The biaxial strain in the (010) plane needed for a given mean nearest-neighbour distance of In2Cd3SnO8 (Cm)

Calculations with PBEsol in VASP are used to find at which biaxial strain in the (010) plane the mean nearest-neighbour distance of In2Cd3SnO8 (Cm) equals 2.1133 Å, within 0.0007 Å. Calculations are available only at -0.8, 0, +0.8 and +1.6 %.

The first run, at 0 %, gives 2.1084 Å. The value found up to this point is too low. Stretching a crystal usually moves its atoms apart, so the search moves to +1.6 %, where the result is 2.1172 Å. A linear estimate from the two latest runs gives about +0.89 %. Running at +0.8 %, the closest available setting, yields 2.1137 Å. The result is within the tolerance, and with that the search is complete after three runs.